We want a uniaxial stress of -1.4 GPa for Zr3N2O3 (Cmcm), within 0.3 GPa. The setting to change is the strain along [001] under uniaxial stress. All runs are PBEsol calculations in VASP. The available settings are -1, -0.5, +0.5 and +1 %. Runs at any other setting are not possible.

The first run, at -1 %, gives -2.6 GPa. The last run gives a value that is too low. The next setting follows from the fact that more stretching needs more tensile stress. It is +0.5 %, and it gives 1.3 GPa. Fit a straight line to the last two points. It predicts the target at about -0.54 %. So we try -0.5 %, which gives -1.3 GPa. The result lies within the tolerance of the target value. We stop.